# Tuning the volume per atom of Ti2NbVSi4 (Pmmm) through the biaxial strain in the (001) plane

The aim of this part of the work was to locate the biaxial strain in the (001) plane for which the volume per atom of Ti2NbVSi4 (Pmmm) equals 14.97 Å³ within a tolerance of 0.04 Å³. The calculations were carried out with PBE in CP2K. Since runs are possible only at -3, -1.5, 0, +1.5 and +3 %, the answer is restricted to these values.

The first calculation, at -1.5 %, gives 14.37 Å³. It is known that stretching a crystal usually gives it more volume. As the current result was too low, this pointed to 0 % as the next setting, and the run there gave 14.56 Å³. Drawing a straight line through the last two points suggests that the target is reached at roughly +3.2 %. At the nearest available setting, +3 %, the calculation yields 14.99 Å³. This value lies within the tolerance, so the search was complete after three runs.